We searched for the share of Cd replaced by Zn that brings the lattice parameter a of MgCdSeS (P3m1) to 4.116 Å within 0.008 Å, calculating each setting with PBEsol in VASP. Calculations are available only at 0, 33.3, 66.7 and 100 %, so the answer is limited to these settings.

At 100 %, the starting point, the result is 4.003 Å.
With the first run at an extreme setting giving too low a value, there was only one way to go, and 33.3 % was run next, giving 4.115 Å.
The result falls within the tolerance, so no further runs are needed. In total the search took two runs.